We sought, among 10 iron-doped crystals that contain molybdenum, a crystal with a change in volume per atom of −0.590 %, within 0.030 %. The change in volume per atom was calculated for one candidate at a time with PBEsol in VASP. For reference, the values of distance to the site's neighbours obtained in earlier calculations are summarised below for all candidates.

| candidate | crystal structure | defect | mean distance to neighbours (Å) |
|---|---|---|---|
| TiMoN2 | P6_3/mmc | Fe-doped, cell of 32 atoms | 2.1314 |
| NbCuWMo | F-43m | Fe-doped, cell of 32 atoms | 2.6577 |
| Ta2WMo2C5 | P3m1 | Fe-doped, cell of 40 atoms | 2.1551 |
| Hf2Mo2C3 | R3m | Fe-doped, cell of 28 atoms | 1.9798 |
| K2MoCl6 | Fm-3m | Fe-doped, cell of 36 atoms | 2.2427 |
| PtIrMo6 | Pm-3 | Fe-doped, cell of 32 atoms | 2.7204 |
| MoSiC2 | P3m1 | Fe-doped, cell of 32 atoms | 1.8897 |
| Mo | bcc | Fe-doped, cell of 32 atoms | 2.7008 |
| TaWMo2 | Heusler | Fe-doped, cell of 32 atoms | 2.7135 |
| W3MoSi8 | Cmmm | Fe-doped, cell of 36 atoms | 2.5717 |

For iron-doped crystals that contain molybdenum, earlier calculations indicate that the change in volume per atom is mostly larger where the distance to the site's neighbours is larger. This relation informed the order in which candidates were examined.

1. Starting with Fe-doped TaWMo2, the calculated change in volume per atom is −0.882 %.
2. The result is under the target, so we moved to Fe-doped PtIrMo6, a crystal with a larger distance to the site's neighbours (2.7204 Å). Its value is −0.577 %.

This crystal is therefore the one sought, and the search ends here.